Which of 9 crystals of space group P-4m2 has an effective hole mass of 0.250 mₑ, within 0.030 mₑ? The effective hole mass is calculated with r2SCAN in GPAW, one candidate at a time. Structural relaxation was done in advance, with PBEsol.

Each candidate has a band gap from earlier calculations. These are listed below.

| candidate | band gap (eV) |
|---|---|
| ZrSnC2 | 0.72 |
| ScInN2 | 1.65 |
| In2AsP | 0.58 |
| ZnBeS2 | 3.48 |
| NaLiHgTe2 | 0.81 |
| ScAlGa2N4 | 2.82 |
| Si5Sn3 | 0.32 |
| GaBP2 | 0.63 |
| GaAlP2 | 1.90 |

For crystals of space group P-4m2, earlier results link a larger band gap to a larger effective hole mass in most cases. Candidates are chosen with this in mind. The first candidate is In2AsP. Its effective hole mass comes out as 0.101 mₑ. This is too low, so the next candidate has a larger band gap: ZrSnC2, with 0.72 eV. It gives 0.542 mₑ. The value is too high. The candidate GaBP2 has a smaller band gap, 0.63 eV, and its result is 0.243 mₑ. The search ends with this crystal.